Electron affinity among films that contain nitrogen

Given 14 films that contain nitrogen, we look for one whose electron affinity equals 2.3 eV within 0.1 eV, calculating candidates one by one with MS2 in VASP. These calculations start from structures relaxed with PBEsol.

The table lists the band gap of every candidate, taken from earlier calculations.

\begin{tabular}{lrrr}
\hline
candidate & crystal structure & film & band gap (eV) \\
\hline
Ge15P2N18(0001) & – & 8 Å, P at the surface & 1.3 \\
ScAlN2(10-10) & R-3m & 5.3 Å & 0.5 \\
KCSN(010) & – & 13 Å, S at the surface & 4.6 \\
TaNO(100) & C2/m & 18.6 Å & 2.3 \\
BN(110) & zinc blende & 6.4 Å & 2.6 \\
K4TeC4S3N4(010) & – & 13 Å, Te at the surface & 4.0 \\
K4C4S3N4O(010) & – & 13 Å, O at the surface & 4.8 \\
AlBN2(11-20) & P3m1 & 8.6 Å & 2.9 \\
Ge2SiN4(010) & P2\_1/m & 7.6 Å & 1.2 \\
K4SeC4S3N4(010) & – & 13 Å, Se at the surface & 4.5 \\
B4PN3(010) & Cm & 4.1 Å & 2.0 \\
Ge3N4(0001) & – & 8 Å, N at the surface & 1.0 \\
Si3N4(0001) & P6\_3/m & 7.3 Å & 2.2 \\
Al2GaP2N(11-20) & P3m1 & 5.5 Å & 0.9 \\
\hline
\end{tabular}

In earlier results for films that contain nitrogen, crystals with a larger band gap mostly have a smaller electron affinity. This rule, which applies to films that contain nitrogen, directs the search.

We begin with ScAlN2(10-10) and obtain 4.0 eV.

This result is too high. A crystal with a larger band gap is tried next. That is Si3N4(0001), with a band gap of 2.2 eV. It gives 3.7 eV.

The value exceeds the target, so the choice moves to a larger band gap. K4TeC4S3N4(010) (4.0 eV) gives 1.7 eV.

This is too low, so a crystal with a smaller band gap is tried next: AlBN2(11-20), whose band gap is 2.9 eV. It gives 2.3 eV.

Since this agrees with the target 2.3 eV, the crystal sought has been found.